For Al3Cu (C2/m), the distance to the site's neighbours depends on the share of Al replaced by Ga. Runs with MACE-MPA-0 in MACE are used to find where it equals 2.7895 Å, within 0.0020 Å. Calculations can be run only at the settings 0, 2.08, 3.33 and 5.56 %.

A first calculation at 3.33 % gives 2.8187 Å. This is too high. One run does not show which way to go, so a second run follows at 2.08 %. It gives 2.8179 Å. The last step went the right way but not far enough. The next run, further on at 0 %, gives 2.7891 Å. This meets the target of 2.7895 Å within the tolerance. The search stops after three runs. By interpolation, a value of precisely 2.7895 Å corresponds to about 0.03 %.

The table below lists all runs described above in the order in which they were made.

```
share replaced (%)	mean distance to neighbours (Å)
3.33	2.8187
2.08	2.8179
0	2.7891
```